Finding the pressure that gives Cs2Pb2I3Br3 (Pmmm) its target band gap

This memo tracks a search: for Cs2Pb2I3Br3 (Pmmm), what pressure brings the band gap to 1.08 eV within 0.02 eV? Each run uses PBE in VASP. Structural relaxation was done separately and earlier, with PBEsol. We can run the calculations at 0, 0.5, 1 and 2 GPa and at no other settings.

The first run, at 0 GPa, gives 1.18 eV.

Too high at the very first setting, which was already at the edge of the range. So the search can only continue on one side, and 0.5 GPa is the next stop. It returns 1.09 eV. That result is within the tolerance, which wraps up the search after two runs.